Among 13 crystals of space group Imm2 that contain oxygen, we look for a shear modulus of 54.66 GPa within 3.00 GPa. Candidates are run one after another with SevenNet-l3i5 in SevenNet 0.13.0.

Earlier calculations give the formation energy of each candidate, listed below.

| candidate | formation energy (eV/atom) |
|---|---|
| KRu2BiO6 | -1.068 |
| Al4Ag3AuO8 | -1.950 |
| Hf2SiSnO8 | -2.719 |
| AlGaCu2O4 | -1.701 |
| LiNbSO | -1.597 |
| SrCaZr2O6 | -3.229 |
| Zn2CuO3 | -1.033 |
| SrRu2PbO6 | -1.350 |
| SiGeSnPbO8 | -1.536 |
| Zn3Sn2O5 | -1.178 |
| SrCaNb2O6 | -2.736 |
| SrCaHf2O6 | -3.385 |
| MgSc2ZnAl2O8 | -2.901 |

Among crystals of space group Imm2 that contain oxygen, a higher formation energy has mostly gone with a lower shear modulus in earlier results, and the search uses this as a guide.

The first candidate is SrCaZr2O6, with a shear modulus of 71.93 GPa.

The value lies above the target. Next is Hf2SiSnO8, whose formation energy of -2.719 eV/atom is higher, and it gives 93.09 GPa.

The rule of thumb fails for Hf2SiSnO8, whose result moved away from the target. Formation energy is not everything, so we keep going. With the result too high, we turn to LiNbSO, which has a higher formation energy (-1.597 eV/atom). Result: 19.52 GPa.

A straight line through the last two results puts the target at a formation energy of about -2.133 eV/atom. Of the candidates left, Al4Ag3AuO8 comes nearest with -1.950 eV/atom, and it gives 56.58 GPa.

With this result, the crystal that was looked for is found after four runs.